**Matching a required maximum zone-centre phonon frequency without LO shift within crystals that contain molybdenum**

Of 10 crystals that contain molybdenum, which reaches a maximum zone-centre phonon frequency without LO shift of 465 cm⁻¹, within 20 cm⁻¹? Calculations with PET-OMAD-S in UPET answer this, one candidate at a time.

Earlier calculations provide the mean nearest-neighbour distance listed below for each candidate.

```
candidate        mean nearest-neighbour distance (Å)
Ti4MoN5 (R-3m)                                2.0992
Ta3MoS6 (R3)                                  2.4233
Zr3Mo3Si2 (R32)                               2.6066
MoPbS4 (Cmmm)                                 2.4252
Zr2HfMoC4 (Cm)                                2.2483
CoMo (P4/mmm)                                 2.6078
MoSiC2 (P-4m2)                                1.9232
TaMo2 (I4/mmm)                                2.7245
MoPbH2O6 (R-3)                                1.5541
AgMo3 (Pm-3n)                                 2.5624
```

Among crystals that contain molybdenum, those with a larger mean nearest-neighbour distance have mostly had a lower maximum zone-centre phonon frequency without LO shift in earlier results, and the search uses this.

MoPbS4 is calculated first and gives 357 cm⁻¹. The value falls short of the target, so the next candidate has a smaller mean nearest-neighbour distance. Zr2HfMoC4, at 2.2483 Å, gives 680 cm⁻¹. The last two results, joined by a straight line, suggest a mean nearest-neighbour distance of about 2.3661 Å. The nearest candidate still available is Ta3MoS6 at 2.4233 Å. It gives 455 cm⁻¹. The result is within the tolerance. This crystal is the one sought, found after three runs.